Using PET-OMAD-S in UPET 0.3.1, we look for a crystal with a shear modulus of 155 GPa, within 4 GPa, among 9 crystals that contain zirconium. The candidates are calculated one by one. From earlier calculations we already know the volume per atom of every candidate. Here they are:

| candidate | structure | volume per atom (Å³) |
|---|---|---|
| ZrTiWSi6 | P2 | 14.36 |
| ZrMoSi2Ge2 | Amm2 | 15.41 |
| CaZrPd2Pb | Cmmm | 20.61 |
| Zr6CN5 | C2/m | 11.94 |
| ZrSiC2 | R3m | 13.22 |
| ZrTiN2 | P4/mmm | 10.65 |
| Zr2Ge2SeS | P4mm | 17.97 |
| ZrTi6N7 | C2/m | 9.66 |
| ZrTa3C4 | C2/m | 11.30 |

We pick candidates with one trend in mind. In earlier results for crystals that contain zirconium, a larger volume per atom mostly came with a lower shear modulus.

We start with ZrTiN2. Its shear modulus is 145 GPa. Since we are below the target, we move to a smaller volume per atom and try ZrTi6N7, with a volume per atom of 9.66 Å³. This gives 152 GPa. The result is within the tolerance, and this crystal is the one the search was after.